## Screening films that contain sodium by ionisation energy

This search asks which of 10 films that contain sodium has an ionisation energy of 4.78 eV to within 0.10 eV. Candidates are calculated one by one with PBEsol, using Quantum ESPRESSO. The table below lists the band gap of each candidate, taken from earlier calculations.

| candidate | crystal structure | film | band gap (eV) |
|---|---|---|---|
| NaLiCl2(110) | – | 7 Å, Na at the surface | 4.6 |
| NaLiH4N2(010) | Fdd2 | 8.4 Å | 2.3 |
| NaHS(100) | – | 11 Å, Na at the surface | 3.0 |
| Na5BrCl4(11-20) | R-3m | 6.0 Å | 3.8 |
| Na2PdC2(11-20) | P-3m1 | 4.5 Å | 1.2 |
| NaLaO2(11-20) | R-3m | 5.5 Å | 1.8 |
| NaLaS2(110) | I4_1/amd | 8.1 Å | 2.4 |
| KNa2H3S3(100) | – | 11 Å, K at the surface | 2.9 |
| Na2SO4(010) | Fddd | 4.9 Å | 4.6 |
| NaLaTe2(10-10) | R-3m | 4.0 Å | 0.6 |

Earlier work on films that contain sodium shows that their ionisation energies mostly grow with their band gaps, so the band gap of a candidate is a fair guide to its ionisation energy.

Our first choice is Na2SO4(010), with a result of 6.39 eV. The result is above the target. Next is NaLaS2(110), with a smaller band gap of 2.4 eV, which gives 4.74 eV. This is the crystal we were after, which ends the search after two runs.